### Selecting among crystals of space group P-6m2 that contain selenium by elastic constant C33

Which of 8 crystals of space group P-6m2 that contain selenium reaches an elastic constant C33 of 65 GPa, within 3 GPa? Candidates are calculated one after another with PBEsol in Quantum ESPRESSO 7.5.

The mean nearest-neighbour distance of each candidate is known from earlier calculations and is listed below.

| candidate | mean nearest-neighbour distance (Å) |
|---|---|
| Ba3SeS2 | 3.19 |
| Ba3Te2Se | 3.40 |
| Pb3Te2Se | 3.15 |
| Y2Se2S | 2.74 |
| Sr3Te2Se | 3.23 |
| YHSe | 2.43 |
| Ca3SeS2 | 2.84 |
| Ca3Te2Se | 3.07 |

Earlier results for crystals of space group P-6m2 that contain selenium mostly pair a larger mean nearest-neighbour distance with a lower elastic constant C33. The next candidate is chosen on that basis.

Pb3Te2Se is calculated first and gives 84 GPa.

Sr3Te2Se follows, chosen for its larger mean nearest-neighbour distance of 3.23 Å. Result: 79 GPa.

To bring the value down, Ba3Te2Se (mean nearest-neighbour distance 3.40 Å, so larger) is tried: 65 GPa.

That meets the target within the tolerance. This crystal is the one sought, and the search ends here.